# The biaxial strain in the (0001) plane at which CuSe (P6_3/mmc) reaches a given density of states near the Fermi level

The question here is what biaxial strain in the (0001) plane brings the density of states near the Fermi level of CuSe (P6_3/mmc) to 0.280 states/eV per atom, within 0.003 states/eV per atom. Runs with LDA in GPAW 26.7.0 are used to find it. Within this data set, results can only be looked up at -2.4, -1.2, 0, +1.2 and +2.4 %.

The first run, at 0 %, gives 0.311 states/eV per atom. Since the value is too high and the direction is not yet known, a second run is made at +1.2 %. The result is 0.335 states/eV per atom. From a straight line through the last two points, the target lies at about −1.5 %. The run at −1.2 %, which is closest to that, gives 0.290 states/eV per atom. The result came closer to the target but did not reach it, so the search continues to −2.4 %. There the result is 0.274 states/eV per atom. No available setting gives a result close enough to 0.280 states/eV per atom. The target lies between the results of two neighbouring settings, −2.4 % and −1.2 %, and neither is within the tolerance. −2.4 % comes closest, with 0.274 states/eV per atom. On a straight line between the two results, the target falls at about −1.9 %.